Finding the pressure that gives Na2Se (antifluorite) the wanted minimum direct gap

This section looks for the pressure that brings the minimum direct gap of Na2Se (antifluorite) to 2.194 eV within 0.020 eV. Each run is an LDA calculation in VASP. Runs can only be done at the following settings: 0, 0.5, 1 and 2 GPa.

The first setting is 0.5 GPa, which gives 2.099 eV. The value is below the target, but from a single run we cannot tell the direction. A second run at 0 GPa gives 2.050 eV. Fitting a straight line to the last two points gives about 1.47 GPa. The closest setting we can use is 1 GPa, with a result of 2.143 eV. The linear estimate from the last two runs is about 1.55 GPa. At 2 GPa, the nearest available setting, we get 2.230 eV. The search ends without a match. The results for 1 GPa and 2 GPa, which sit next to each other, bracket the target of 2.194 eV, yet both miss it by more than the tolerance. 2 GPa is closer, at 2.230 eV, and a linear estimate puts the target at about 1.59 GPa.

All runs from this page are collected below, in the order in which they were done.

| pressure (GPa) | minimum direct gap (eV) |
|---|---|
| 0.5 | 2.099 |
| 0 | 2.050 |
| 1 | 2.143 |
| 2 | 2.230 |